# Going through crystals of space group P-43m that contain oxygen to hit a chosen linear thermal expansion coefficient at 300 K

Here we have 8 crystals of space group P-43m that contain oxygen, and we want the one whose linear thermal expansion coefficient at 300 K is 5.35 ×10⁻⁶/K, within 0.10 ×10⁻⁶/K. We'll compute linear thermal expansion coefficient at 300 K candidate by candidate with PBEsol in VASP 6.6.1.

Here is the shear modulus of each candidate, from earlier calculations:

```
candidate	shear modulus (GPa)
Mg3ZnO4	44
Zn4S3O	35
Zn4Te3O	18
Zn4TeO3	28
MgZn3O4	40
Zn4SO3	38
Zn4Se3O	29
Zn4SeO3	34
```

For crystals of space group P-43m that contain oxygen, a higher shear modulus has mostly gone with a smaller linear thermal expansion coefficient at 300 K in earlier results, so that's a useful guide here.

We start with Zn4SeO3, and its linear thermal expansion coefficient at 300 K comes out at 6.13 ×10⁻⁶/K. The value being too high, the search turns to Zn4SO3, which has a higher shear modulus (38 GPa). Its calculated value is 5.29 ×10⁻⁶/K. So this is the crystal we were looking for.